In this search, the setting that changes is the biaxial strain in the (010) plane, and the goal is a mean nearest-neighbour distance of 1.8212 Å for MgSiN2 (Pna2_1), within 0.0008 Å. All runs use PBEsol in the unnamed plane-wave code. Only the following settings can be computed: -1.2, 0, +1.2 and +2.4 %.

The first run, at 0 %, gives 1.8266 Å.

The value so far is too high. Since stretching a crystal usually moves its atoms apart, the next setting to try is -1.2 %, on the side this points to. It gives 1.8215 Å.

With this, the target of 1.8212 Å is met within the tolerance, and no further runs are needed.